Which pressure brings the density of Ti2TaPdSi4 (Pmmm) to 7.44 g/cm³, within 0.04 g/cm³? Calculations with PBEsol, done in VASP 6.6.1, settle this. The choice of setting is limited to 0, 5, 10 and 20 GPa.

Run 1 is at 20 GPa. It gives 7.92 g/cm³. The value is too high. We know that pressure raises the density. So we move to 10 GPa. The result is 7.56 g/cm³. A straight line through the last two runs reaches the target at about 6.7 GPa. The nearest available setting is 5 GPa. It gives 7.35 g/cm³. Between 5 GPa and 10 GPa there is no further setting. The target 7.44 g/cm³ lies between their results. Neither is within the tolerance. We report 5 GPa as the closest, with 7.35 g/cm³. A straight line through the two results gives about 7.1 GPa.